This report follows a search among 9 crystals of space group P-6m2 that contain tellurium. The target is a mean nearest-neighbour distance of 2.7042 Å within 0.0070 Å, and we calculate each candidate with r2SCAN+rVV10 in VASP. For every candidate, the mean atomic mass is known in advance. The table lists it.

```
candidate	mean atomic mass (u)
Ga2TeS	74.78
CdSnTe2	121.58
PtMoTe4	133.57
ReWTe2S2	114.89
GaInTeSe	97.78
WTeSe	130.14
GaTlTeSe	120.17
ReWTe4	146.74
ReTeS	115.29
```

Among crystals of space group P-6m2 that contain tellurium, a higher mean atomic mass mostly goes with a larger mean nearest-neighbour distance, according to earlier results. The search uses this to pick candidates.

1. First we calculate ReTeS and obtain 2.5510 Å.
2. Too low. We therefore turn to ReWTe4, whose mean atomic mass is higher at 146.74 u, and obtain 2.7083 Å.

With this result the crystal matches 2.7042 Å, and the search stops after two runs.